## Finding the biaxial strain in the (0001) plane that gives TiSnSe4 (P3m1) a chosen volume per atom

We seek the biaxial strain in the (0001) plane at which TiSnSe4 (P3m1) has a volume per atom of 23.18 Å³, to within 0.03 Å³. The answer comes from PBE+D3(BJ) calculations run in VASP. The accessible settings are limited to -1, 0, +1 and +2 %.

The search begins at +1 %, which yields 23.64 Å³.

The value so far is too high. It is known that stretching a crystal usually gives it more volume. The next run therefore uses 0 %, which gives 23.53 Å³.

The last step went the right way but not far enough. The next run is at -1 %, further on. It gives 23.20 Å³.

This result is within the tolerance. No further run is needed.

The following table summarizes every run in chronological order.

| strain (%) | volume per atom (Å³) |
|---|---|
| 1 | 23.64 |
| 0 | 23.53 |
| -1 | 23.20 |